This section identifies which of 10 crystals that contain tantalum has a maximum zone-centre phonon frequency without LO shift of 489 cm⁻¹, within 30 cm⁻¹. We calculated candidates one by one with r2SCAN in the unnamed code. For each candidate, the mean nearest-neighbour distance is known from earlier calculations, as shown in the following table.

| candidate | structure | mean nearest-neighbour distance (Å) |
|---|---|---|
| TaAlC2 | R-3m | 2.180 |
| TaAlNiIr | P4mm | 2.562 |
| Ta3W | Fm-3m | 2.826 |
| YTaO4 | P2/c | 1.974 |
| TaNb2W | Heusler | 2.825 |
| ScTaO4 | Cmc2_1 | 1.951 |
| HfTa2C3 | P-3m1 | 2.249 |
| TaNbBi2O8 | P2 | 2.002 |
| TaNb2CN2 | P-6m2 | 2.221 |
| KLiTa2O6 | R3 | 2.007 |

For crystals that contain tantalum, earlier results show that the maximum zone-centre phonon frequency without LO shift is mostly lower where the mean nearest-neighbour distance is larger. The search made use of this. We began with YTaO4, which gives 815 cm⁻¹. The result exceeds the target. HfTa2C3, with its larger mean nearest-neighbour distance of 2.249 Å, gives 656 cm⁻¹. A straight line through the last two results puts the target at a mean nearest-neighbour distance of about 2.538 Å. Of the remaining candidates, TaAlNiIr comes nearest (2.562 Å). It gives 345 cm⁻¹. The search ended without a match. From the results so far and the search rule, the wanted crystal should have a mean nearest-neighbour distance between 2.249 Å and 2.562 Å. None of the untried candidates lies in this range. The closest result was that of TaAlNiIr, with 345 cm⁻¹.